Target: ionisation energy of InCdSbS (R3m) equal to 5.27 eV, tolerance 0.01 eV. Variable: thickness of a film with (11-20) faces. Method: r2SCAN+SOC. Program: the unnamed code. The crystal structures were relaxed beforehand with r2SCAN. Runs are available only at the following settings: 4.4, 6.6, 8.8 and 11 Å.

The initial calculation at 11 Å yields 5.08 eV. Run 1 was made at an extreme setting, and its result was too low. The search therefore continues on one side only, with 6.6 Å. Result: 5.29 eV.

Bracket: 6.6 Å to 11 Å. Next setting: 8.8 Å. Result: 5.27 eV. The result agrees with the target of 5.27 eV within the tolerance. The search is complete after three runs.